The objective was a minimum direct gap of 2.3 eV, within 0.1 eV, from one of 12 crystals that contain indium. Candidates were calculated one after another in VASP 6.6.1 with PBEsol.

The formation energy of each candidate was already known from earlier calculations and is listed below.

\begin{tabular}{lr}
\hline
candidate & formation energy (eV/atom) \\
\hline
Li2ScInS4 (P222\_1) & -1.2627 \\
YGa2InO6 (P-3m1) & -2.3191 \\
Zn2InAgTe4 (I-42m) & -0.3029 \\
Al5InAs3P3 (P1) & -0.4479 \\
RbKInAgCl6 (F-43m) & -1.3754 \\
Sc2AlInN4 (C2/m) & -1.2549 \\
InAgS2 (Pna2\_1) & -0.4289 \\
SrLiIn3P4 (P-43m) & -0.3925 \\
In8SiGeO16 (P-1) & -1.6763 \\
YAl3In2N6 (P3m1) & -0.7900 \\
GaInHgTe4 (Aem2) & -0.2453 \\
AlIn3As2P2 (C2) & -0.2717 \\
\hline
\end{tabular}

Among crystals that contain indium, earlier data showed formation energy and minimum direct gap mostly moving in opposite directions: a higher formation energy usually meant a smaller minimum direct gap. Candidates were picked accordingly.

The search started with In8SiGeO16, which gave 1.1 eV. Since the value fell short of the target, YGa2InO6 was chosen for its lower formation energy of −2.3191 eV/atom. The result was 2.2 eV. The result met the target of 2.3 eV within the tolerance, so this was the crystal being sought.